At which biaxial strain in the (001) plane does the mean nearest-neighbour distance of Si2Ge3Sn (I-4m2) reach 2.45 Å, within 0.01 Å? To answer this, we ran PBE calculations in CP2K. Runs exist for -3, -1.5, 0, +1.5 and +3 % and for no other settings.

A first calculation at 0 % comes out at 2.49 Å.

So far the result is too high. We know that stretching a crystal usually moves its atoms apart, so the search moves to -3 %. That run gives 2.45 Å. That is within the tolerance, so the search stops here.